I searched for the strain along [111] under uniaxial stress at which the density of BeSe (zinc blende) is 4.41 g/cm³, give or take 0.01 g/cm³, using PBE+D3(BJ) in VASP 6.6.1. Only -3.6, -2.4, -1.2 and 0 % are available as settings for these runs.

At 0 %, the first result was 4.37 g/cm³.

With the current value too low, and given that stretching a crystal usually lowers its density, the sensible next step was -1.2 %. It produced 4.41 g/cm³.

Since that falls inside the tolerance, no further runs were needed. In total it took two runs.